The goal is a volume per atom of 27.725 Å³ for Ba4NbSbS8 (C2/m), with a tolerance of 0.040 Å³, and the setting we vary is the strain along [010] under uniaxial stress. Each run is a PBE calculation in the unnamed code. Runs exist for -2.4, -1.2, 0, +1.2 and +2.4 %. Those are the only settings we can pick from.

The first run, at 0 %, gives 28.133 Å³. The value so far is too high. We know that stretching a crystal usually gives it more volume, so the next setting should lie on the side that corrects this. That points to -2.4 %, which gives 27.739 Å³. So the result falls within the tolerance, and the search is finished after two runs.